**Searching sulfur-doped crystals for a given change in volume per atom**

Aim: among 14 sulfur-doped crystals, find one with a change in volume per atom of 1.4 %, within 0.3 %. Candidates are calculated one by one with r2SCAN in the unnamed plane-wave code.

Values of distance to the site's neighbours for the candidates come from earlier calculations and are given below.

| candidate | crystal structure | defect | mean distance to neighbours (Å) |
|---|---|---|---|
| ZnSnAs2 | I-42d | S-doped, cell of 32 atoms | 2.55 |
| GaInSbAs | R3m | S-doped, cell of 28 atoms | 2.59 |
| BaWO4 | I4_1/a | S-doped, cell of 24 atoms | 2.19 |
| Sr2Cu3O5 | Cmmm | S-doped, cell of 40 atoms | 2.10 |
| Ti4Bi2O11 | C2/m | S-doped, cell of 34 atoms | 2.35 |
| NbMo3C2N2 | P3m1 | S-doped, +1.2% biaxial strain in the (0001) plane, cell of 32 atoms | 2.36 |
| Li3Bi | Fm-3m | S-doped, cell of 32 atoms | 2.72 |
| BiVO4 | I4_1/amd | S-doped, cell of 36 atoms | 2.11 |
| Al2CuAgTe4 | I-4 | S-doped, cell of 32 atoms | 2.40 |
| CaSiO3 | cubic perovskite | S-doped, cell of 40 atoms | 2.09 |
| Ti3Se4 | P6_3/m | S-doped, cell of 28 atoms | 2.46 |
| CdSiAs2 | I-42d | S-doped, cell of 32 atoms | 2.53 |
| Ga4SnSb2Se | I-42m | S-doped, cell of 32 atoms | 2.52 |
| Mg2VO3 | Immm | S-doped, cell of 36 atoms | 2.31 |

Earlier results for sulfur-doped crystals show that those with a larger distance to the site's neighbours mostly have a smaller change in volume per atom. This guides the choice here, though the rule is drawn from sulfur-doped crystals only. The first candidate is S-doped ZnSnAs2, with a change in volume per atom of 0.3 %. Since the value is too low, S-doped Ti3Se4 is chosen for its smaller distance to the site's neighbours of 2.46 Å. Its result is −0.7 %. This breaks the rule of thumb, as S-doped Ti3Se4 lies further from the target. Distance to the site's neighbours is not everything, so the search carries on. Since the value is too low, S-doped Mg2VO3 is chosen for its smaller distance to the site's neighbours of 2.31 Å. Its result is 4.5 %. On a linear estimate the target needs a distance to the site's neighbours of about 2.40 Å. Among the remaining candidates, S-doped Al2CuAgTe4 is closest at 2.40 Å. Its result is −2.3 %. Joining the last two points with a straight line gives a distance to the site's neighbours near 2.35 Å. S-doped Ti4Bi2O11, with 2.35 Å, is nearest among the rest and gives 4.8 %. Linear estimate from the last two results: a distance to the site's neighbours of about 2.37 Å. The closest remaining candidate is S-doped NbMo3C2N2, at 2.36 Å. It gives 1.3 %. That result meets the target of 1.4 %, and the search stops after six runs.